Goal: find the strain along [001] under uniaxial stress at which the mean nearest-neighbour distance of MgSc2S4 (spinel) is 2.4965 Å, give or take 0.0006 Å. The calculations are done with PET-MAD-S 1.6 in UPET. Runs can only be done at the following settings: -1.5, 0, +1.5 and +3 %.

Starting at -1.5 %, we get 2.4841 Å.

Running +1.5 % next gives 2.4928 Å. The choice of side comes from the fact that stretching a crystal usually moves its atoms apart, and the value before it was too low.

From a straight line through the last two points, the target should be at roughly +2.8 %. At +3 %, the nearest setting, we get 2.4968 Å.

The target of 2.4965 Å is met within the tolerance, and the search ends here.